For Y3AlO6 (Cm), the biaxial strain in the (001) plane giving a band gap of 4.34 eV within 0.01 eV is located with r2SCAN calculations in VASP 6.6.1. The calculations use structures previously relaxed with PBEsol. The accessible settings are limited to -2.4, -1.2, 0, +1.2 and +2.4 %.

We start at +2.4 %, which gives 4.31 eV. The value from the first run, made at an extreme setting, is below the target. The search therefore moves to the settings on one side, starting with +1.2 %, which gives 4.34 eV. This lies within tolerance, so the search stops after two runs.